**Search over pressure for a target mean nearest-neighbour distance of Li2GaAu (F-43m)**

It is to be determined at which pressure the mean nearest-neighbour distance of Li2GaAu (F-43m) is 2.543 Å, with a tolerance of 0.006 Å. LDA calculations in SIESTA are used for this. Runs are possible at 0, 5, 10 and 15 GPa and at no other settings.

A first run was made at 0 GPa, giving 2.634 Å. It is known that pressure usually brings the atoms closer together. As the current value is too high, 5 GPa is chosen for the next run, and a value of 2.585 Å is obtained. A straight line through the last two runs reaches the target at about 9.3 GPa. The nearest available setting, 10 GPa, was run next and gave 2.546 Å. The value is accepted, since it falls within the tolerance of the target. The search ends after three runs.

All runs described above are listed below in the order in which they were carried out.

| pressure (GPa) | mean nearest-neighbour distance (Å) |
|---|---|
| 0 | 2.634 |
| 5 | 2.585 |
| 10 | 2.546 |